We look for a crystal among 11 crystals of four elements with a minimum direct gap of 1.7 eV, to within 0.1 eV. Each run covers one candidate, with revTPSS in VASP.

Earlier calculations give the following formation energy for the candidates:

| candidate | structure | formation energy (eV/atom) |
|---|---|---|
| GePbTeS | R3m | -0.294 |
| Sr2NbAlO6 | Fm-3m | -2.994 |
| MgCdSnO3 | Pmm2 | -1.512 |
| Cd3TeSeS | Imm2 | -0.470 |
| Li2HfTeO6 | R3 | -2.186 |
| Sr2NbSbO6 | I4/m | -2.400 |
| Mg2TaAlO6 | P4/mmm | -2.508 |
| BaTi2PbO6 | Amm2 | -2.758 |
| CaMoPb2O6 | Fm-3m | -1.787 |
| KLaHf2O6 | P4/mmm | -3.314 |
| K2TaNbO6 | P4mm | -2.575 |

For crystals of four elements, earlier results link a higher formation energy mostly to a smaller minimum direct gap. The next candidate is chosen accordingly.

MgCdSnO3 comes first and gives 0.9 eV.

The result is below the target, so the next candidate has a lower formation energy. Li2HfTeO6, at -2.186 eV/atom, gives 3.8 eV.

A straight line through the last two results meets the target at a formation energy of about -1.698 eV/atom, so we calculate CaMoPb2O6, the nearest remaining at -1.787 eV/atom, and get 1.8 eV.

The target of 1.7 eV is met, and the search ends with this crystal.